### Adjusting biaxial strain in the (0001) plane to reach a target in-plane stress in Mo2TeSe3 (P3m1)

At which biaxial strain in the (0001) plane does the in-plane stress of Mo2TeSe3 (P3m1) reach 3.1 GPa, within 0.3 GPa? We answer this with calculations using LDA in Quantum ESPRESSO 7.5. Runs can be done at -1.5, -0.75, +0.75 and +1.5 %, and at no other setting.

Run 1 is at -1.5 % and gives -3.4 GPa. At this point the result is too low. It is known that more stretching needs more tensile stress. Applying this, the next setting is +0.75 %, and the run gives 1.6 GPa.

A linear estimate from the last two runs puts the target near +1.43 %. We use the closest available setting, +1.5 %. It gives 3.1 GPa. This is within the tolerance, so the search ends.